For WN (WC type), we seek the pressure at which the volume per atom equals 9.985 Å³ within 0.020 Å³, using PBE calculations in VASP. For reference, the available settings are 0, 4, 8 and 16 GPa, and no others.

A first run is made at 0 GPa. The result is 10.376 Å³. The current value is too high. From physics, pressure lowers the volume per atom, so the search steps to 4 GPa. This gives 10.268 Å³. A straight line through the last two runs reaches the target at about 14.5 GPa. The nearest available setting is 16 GPa, which gives 9.977 Å³. The result meets the target within the tolerance, which ends the search after three runs.